At what strain along [001] under uniaxial stress does the volume per atom of TaCo2 (cubic Laves) come to 12.822 Å³, within 0.009 Å³? This is answered by calculations with PBE, carried out in VASP. The settings covered by the runs are 0, +1.2, +2.4 and +3.6 %. No other settings can be checked with this data.

The first run, at 0 %, gives 12.644 Å³. The value so far is too low. Since stretching a crystal usually gives it more volume, the next run uses +1.2 %, which gives 12.702 Å³. Following a straight line through the two most recent runs, the target would be met at roughly +3.7 %. At +3.6 %, the nearest setting, the result is 12.822 Å³. That lies close enough to the target of 12.822 Å³, so no further runs are needed.